# Hf3TiN4 (Pm-3m): adjusting biaxial strain in the (001) plane to reach a set volume per atom

We looked for the biaxial strain in the (001) plane at which Hf3TiN4 (Pm-3m) has a volume per atom of 11.589 Å³, to within 0.040 Å³, using r2SCAN in VASP 6.6.1. The possible settings were -1.5, 0, +1.5 and +3 %, and runs were restricted to these.

We started at 0 %, which gave 11.087 Å³. Because stretching a crystal usually gives it more volume and the last result was too low, the next setting followed directly: +3 %. Its run gave 11.606 Å³. The value was within the tolerance, so we stopped after two runs. Between the runs, interpolation placed exactly 11.589 Å³ at about +2.90 %.